The question for LaLuTa2O8 (C2) is this: at which biaxial strain in the (001) plane does its volume per atom come to 13.137 Å³, within 0.030 Å³? Calculations with PBE in CP2K will tell us. In answering this, we are restricted to the settings at which a run can be made, namely -1, 0, +1 and +2 %.

Starting at 0 %, we obtain 13.062 Å³. We know that stretching a crystal usually gives it more volume. With the current value too low, this points us toward +1 %, and the run there gives 13.196 Å³. The search ends without a setting that hits the target. The results for the neighbouring settings 0 % and +1 % bracket 13.137 Å³, but neither lies within the tolerance. Interpolating linearly between them, the target would be reached at about +0.6 %, while the closest actual result is that of +1 %, 13.196 Å³.